**Volume per atom of ZnS (P6_3mc) as a function of biaxial strain in the (10-10) plane**

The aim is to set the biaxial strain in the (10-10) plane so that ZnS (P6_3mc) reaches a volume per atom of 19.861 Å³, to within 0.030 Å³. Calculations with PET-OMat-S+D3(BJ) in UPET 0.3.1 are used for this. The available settings are -0.8, 0, +0.8 and +1.6 %. No others can be run.

Run one, at 0 %, returns 19.468 Å³. The result so far is too low. Physics gives a guide here: stretching a crystal usually gives it more volume. Following it, we choose +0.8 % and obtain 19.650 Å³.

From the last two runs, a linear estimate gives roughly +1.73 %. The closest setting we can use is +1.6 %. There the value is 19.840 Å³. The result falls within the tolerance. No further runs are needed.